Share of Pb replaced by Sn needed for a target volume per atom in LaPb3 (Cu3Au type)

The share of Pb replaced by Sn giving LaPb3 (Cu3Au type) a volume per atom of 27.496 Å³ (within 0.090 Å³) is sought. Each run uses LDA in CP2K 2026.2. Runs are available only at 0, 33.3, 66.7 and 100 %.

Run 1, at 0 %: 28.093 Å³. Result of the first run is above the target. That run already sat at the limit of the range, so the search can only move one way. 66.7 % gives 26.888 Å³. A line through the last two results gives about 33 %. Nearest setting is 33.3 %, result 27.512 Å³. That meets the tolerance. No further runs needed.